Which of 12 crystals that contain tin has a linear thermal expansion coefficient at 300 K of 23.24 ×10⁻⁶/K, within 0.50 ×10⁻⁶/K? To answer this, the linear thermal expansion coefficient at 300 K is calculated with PBEsol in VASP for one candidate after another. For each candidate, the shear modulus has been calculated before. These values are collected in the table below.

```
candidate              shear modulus (GPa)
HfSnO4 (I4_1md)                       94.9
Si3SnC4 (P-43m)                      147.7
Nb6SnSb (Pm-3)                        68.3
IrSn2 (fluorite)                      37.4
Sc6InSnC2 (Fm-3m)                     88.4
MgSnO3 (R-3)                          78.1
CaSn (Cmcm)                           24.1
SnPb3 (Cu3Au type)                    12.7
TiNiSn (half-Heusler)                 74.0
SnSiO4 (I4_1/a)                       74.0
BeSnSb2 (I-42d)                       30.8
SrSnB2O6 (R-3)                        50.0
```

For crystals that contain tin, earlier results indicate that the linear thermal expansion coefficient at 300 K is mostly smaller where the shear modulus is higher. The choice of candidates follows this trend.

1. The first candidate is MgSnO3, and its linear thermal expansion coefficient at 300 K comes out at 7.63 ×10⁻⁶/K.
2. This is too low, so the next candidate has a lower shear modulus: SnPb3, whose shear modulus is 12.7 GPa. It gives 23.40 ×10⁻⁶/K.

That value is close enough to 23.24 ×10⁻⁶/K, so this crystal is the one sought, found after two runs.